## Setting the Fermi velocity of Cu2AgSn (Heusler) by adjusting the biaxial strain in the (001) plane

Aim: find the biaxial strain in the (001) plane at which Cu2AgSn (Heusler) has a Fermi velocity of 12.29 ×10⁵ m/s, within 0.03 ×10⁵ m/s, using PBEsol in VASP. Runs are possible only at 0, +0.75, +1.5 and +2.25 %.

The search starts at 0 %, which gives 12.38 ×10⁵ m/s. Because the first run already sits at the end of the available range and its result is too high, the search continues on the one remaining side with +1.5 %, which yields 12.11 ×10⁵ m/s. The linear estimate from the last two runs is about +0.50 %, so the next run is at +0.75 %, the nearest setting: 12.29 ×10⁵ m/s. The target, 12.29 ×10⁵ m/s, is reached within tolerance, so the search ends here after three runs.